## Screening crystals of space group R32 for a target minimum direct gap

The search covers 12 crystals of space group R32 and looks for a minimum direct gap of 2.3 eV, allowing 0.1 eV. Candidates are calculated singly with PBE, using CP2K.

Each candidate's formation energy has been calculated before, and the table below summarizes these results.

| candidate | formation energy (eV/atom) |
|---|---|
| CaZrAl2O6 | −3.05 |
| LaScAl2O6 | −3.15 |
| MgZrAl2O6 | −2.94 |
| SrZrAl2O6 | −2.98 |
| Ti2SnPbO6 | −2.20 |
| BaHfAl2O6 | −2.88 |
| NaLiNb2O6 | −2.48 |
| LaSc2BiO6 | −2.83 |
| GeO2 | −1.46 |
| AlGaO3 | −2.38 |
| SrHfAl2O6 | −3.00 |
| YScAl2O6 | −3.23 |

Among crystals of space group R32, earlier results show that those with a higher formation energy mostly have a smaller minimum direct gap. This guides the choice of the next candidate.

1. For YScAl2O6, the first crystal calculated, the minimum direct gap is 4.0 eV.
2. Since the result lies above the target, a crystal with a higher formation energy is taken next: Ti2SnPbO6, at −2.20 eV/atom, which gives 1.1 eV.
3. Following a straight line through the previous two results, the target should lie at a formation energy near −2.63 eV/atom. Of the crystals not yet calculated, NaLiNb2O6 (−2.48 eV/atom) is closest, giving 2.3 eV.

This crystal is therefore the one the search was looking for, and the search ends after three runs.